Target transverse strain of Si3Ge2SnC2 (Pmm2): scan over strain along [010] under uniaxial stress

This search looked for the strain along [010] under uniaxial stress at which Si3Ge2SnC2 (Pmm2) had a transverse strain of 0.41 %, within 0.05 %. All runs used PBE in CP2K. The available settings were -1.5, -0.75, +0.75 and +1.5 %, and no runs were made at other values.

Starting at +0.75 %, the calculation returned −0.27 %. The result was too low, and it is known that a crystal that is stretched in one direction usually shrinks across it. The search therefore moved to −0.75 %, which gave 0.22 %.

A linear estimate from the last two runs put the target at about −1.33 %, so we ran at −1.5 %, the closest setting available. It gave 0.43 %. This met the requirement, and no further runs were made.